For Sr2ZrTiO6 (P4/mmm), the pressure is varied until the lattice parameter a reaches 5.6739 Å within 0.0070 Å. All runs use PBE in VASP. The workflow accepts 0, 5, 10 and 15 GPa as settings and no others.

At 0 GPa, the first run yields 5.7252 Å. It is known that pressure usually shortens the lattice parameters. As the value so far is too high, 10 GPa is the appropriate next setting. It yields 5.6216 Å. The linear estimate from the last two runs is about 5.0 GPa. The run at 5 GPa, the closest available setting, gives 5.6702 Å. The result matches the target 5.6739 Å within the tolerance, so no further runs are needed.

Each run mentioned so far is listed below, ordered by the time it was made.

| pressure (GPa) | a (Å) |
|---|---|
| 0 | 5.7252 |
| 10 | 5.6216 |
| 5 | 5.6702 |